## Target density within crystals of space group P2/m

Calculations with PBEsol in VASP 6.6.1, one candidate at a time, look for a density of 7.20 g/cm³ within 0.30 g/cm³ among 13 crystals of space group P2/m.

Already known mean atomic mass per candidate:

| candidate | mean atomic mass (u) |
|---|---|
| NbVSe5 | 77.0 |
| CdAuPdPt | 152.7 |
| OsAsP | 98.7 |
| ScGa2InN4 | 44.4 |
| NaLiO4 | 15.7 |
| ScGaN2 | 35.7 |
| ZrTi2N3 | 38.2 |
| Co2Ag3Ru | 90.4 |
| AgAu7O4 | 129.2 |
| MgReS4 | 56.5 |
| GaAgHg2O4 | 80.3 |
| TiNb2Re | 105.0 |
| Cr3FeAs4 | 63.9 |

Earlier results for crystals of space group P2/m show that a higher mean atomic mass mostly goes with a higher density. This guides the choice of candidates. The first candidate, TiNb2Re, gives 10.79 g/cm³. The result is too high, which points to a lower mean atomic mass. The next candidate is therefore Cr3FeAs4, with a mean atomic mass of 63.9 u, and it gives 7.13 g/cm³. Match found after two runs: this crystal meets 7.20 g/cm³ within tolerance.